Search among 9 films with (100) faces that contain oxygen for an ionisation energy of 7.4 eV within 0.1 eV, calculating one candidate at a time with LAK in VASP. All structures had been relaxed with PBE before these calculations. Earlier calculations give the band gap of each candidate:

| candidate | crystal structure | film | band gap (eV) |
|---|---|---|---|
| MgSiO3(100) | C2/m | 6.3 Å | 5.468 |
| HfTiO4(100) | P-42_1m | 9.5 Å | 3.456 |
| NbVO5(100) | Pmn2_1 | 7.4 Å | 2.515 |
| CaPbO2(100) | Pmma | 7.4 Å | 1.866 |
| ZnSnO3(100) | C2/m | 18.9 Å | 1.177 |
| LaAlO3(100) | I4/mcm | 10.8 Å | 4.268 |
| GeO2(100) | rutile | 11.2 Å | 2.655 |
| TiO2(100) | C2/m | 11.7 Å | 3.332 |
| TiSnPb2O6(100) | I4/m | 11.4 Å | 2.462 |

The choice is guided by earlier results for films with (100) faces that contain oxygen: where the band gap is larger, the ionisation energy is mostly higher. First candidate: GeO2(100), ionisation energy 8.9 eV. This is too high, so a crystal with a smaller band gap is taken next: CaPbO2(100), whose band gap is 1.866 eV. It gives 3.4 eV. The last two results, joined by a straight line, reach the target at a band gap of approximately 2.440 eV. The next candidate is therefore TiSnPb2O6(100) (2.462 eV), giving 6.2 eV. By a straight line through the last two points, the target lies near 2.717 eV in band gap. NbVO5(100) (2.515 eV) is nearest and gives 7.4 eV. Done: NbVO5(100) gives 7.4 eV, in four runs.